Among 14 crystals of three elements, one with a minimum direct gap of 1.638 eV, within 0.060 eV, was sought by calculating candidates in sequence with Quantum ESPRESSO 7.5 and PBE+D2. The crystal structures were relaxed beforehand with a different method, PBE+D3(BJ).

The following table gives the known mean atomic mass for every candidate.

| candidate | mean atomic mass (u) |
|---|---|
| ZrIN (Pmmn) | 77.38 |
| GaInO2 (R3m) | 54.14 |
| Ge2CO2 (I-4m2) | 37.85 |
| MoSeS (R3m) | 68.99 |
| Mo2TeSe3 (P3m1) | 92.74 |
| Mo4Se3S5 (Cm) | 65.08 |
| Sb2Te2Se (R-3m) | 115.54 |
| MgSn3O4 (Pmm2) | 55.55 |
| SbSI (Pnma) | 93.57 |
| In4Se3S (P3m1) | 91.03 |
| In2SeS (P-3m1) | 85.17 |
| ZnSnO2 (P4mm) | 54.02 |
| MgIn2Se4 (R-3m) | 81.40 |
| ZrNCl (Pmmn) | 46.89 |

Among crystals of three elements, a higher mean atomic mass has mostly gone with a smaller minimum direct gap in earlier results. This guided the choice of candidates. A first calculation for Mo2TeSe3 gave 1.100 eV. To bring the value up, I chose MoSeS, whose mean atomic mass is lower at 68.99 u. Its result was 1.668 eV. Its value matches the target of 1.638 eV within the tolerance, so this is the crystal I was looking for.